Selecting a crystal by its electron affinity from among films with (110) faces that contain sulfur

Among 10 films with (110) faces that contain sulfur, one is sought with an electron affinity of 4.92 eV, within 0.10 eV. Since each electron affinity must be calculated with PBE in GPAW 26.7.0, the candidates are taken one by one. All structures were first relaxed with PBEsol, and the calculations were then performed on them. Values of the band gap from earlier calculations are available for all candidates and are listed below.

| candidate | crystal structure | film | band gap (eV) |
|---|---|---|---|
| SrS(110) | – | 8 Å, Sr at the surface | 2.270 |
| TiSnS4(110) | Imma | 12.5 Å | 0.468 |
| Pb2SeS(110) | P4/mmm | 6.0 Å | 1.456 |
| PbS(110) | rock salt | 12.5 Å | 1.013 |
| SnS2(110) | I-42d | 10.2 Å | 1.536 |
| TiS2(110) | I-42d | 7.6 Å | 1.142 |
| HgS(110) | zinc blende | 12.5 Å | 0.506 |
| CaSO4(110) | F-43m | 6.0 Å | 5.139 |
| GeSnSeS(110) | Pmc2_1 | 14.6 Å | 0.787 |
| KBiS2(110) | P4/mmm | 17.8 Å | 0.152 |

Among films with (110) faces that contain sulfur, a larger band gap has mostly been found together with a smaller electron affinity in earlier results. The search makes use of this. Starting with TiS2(110), the electron affinity is found to be 5.46 eV. This is too high, so a crystal with a larger band gap is chosen next: SnS2(110), with a band gap of 1.536 eV. It gives 4.94 eV. With this value the target of 4.92 eV is met within the tolerance, and this crystal is taken as the one sought.